**Strain along [010] under uniaxial stress needed to reach a target mean nearest-neighbour distance for SiC (Imm2)**

Goal: find the strain along [010] under uniaxial stress at which SiC (Imm2) has a mean nearest-neighbour distance of 1.738 Å within 0.001 Å, using PBEsol calculations in Quantum ESPRESSO 7.5. At settings other than -1.5, -0.75, 0, +0.75 and +1.5 %, no runs can be done.

With 0 % as the starting point, the value is 1.741 Å. So far the result is too high. Because stretching a crystal usually moves its atoms apart, the search turns to −0.75 %. The run there gives 1.738 Å. This falls within the tolerance, so the search for 1.738 Å ends with two runs.